Among 16 crystals of space group C2/m, which one has a maximum zone-centre phonon frequency without LO shift of 463.49 cm⁻¹? The tolerance is 20.00 cm⁻¹. Candidates are calculated one after another with PBEsol in the unnamed plane-wave code.

For each candidate, the mean nearest-neighbour distance is already available from earlier calculations. These values are collected in the following table.

```
candidate	mean nearest-neighbour distance (Å)
ZrHfGe2O8	1.93
Ba2LaTaO6	2.17
Co3Ni2Si10	2.29
W6Mo	2.72
Y6ScAlN8	2.34
VW3Si6Ge2	2.59
LuGaO3	1.91
CdPb5S6	2.81
Zr3Hf2N5	2.25
InAg	2.87
VReSi4	2.52
Y3Sc2InN6	2.28
BaSrRh4Ge4	2.61
Sc2GaIn2N5	2.20
Mg2CdHg3O6	2.02
Ca2Nb2O7	1.93
```

Among crystals of space group C2/m, a larger mean nearest-neighbour distance mostly goes with a lower maximum zone-centre phonon frequency without LO shift. The search uses this rule to choose the next candidate.

The search begins with Ca2Nb2O7, which gives a maximum zone-centre phonon frequency without LO shift of 865.47 cm⁻¹. The result exceeds the target. So we choose VReSi4, whose mean nearest-neighbour distance is larger at 2.52 Å. Its result is 470.49 cm⁻¹. The tolerance is met by this crystal. The search took two runs in total.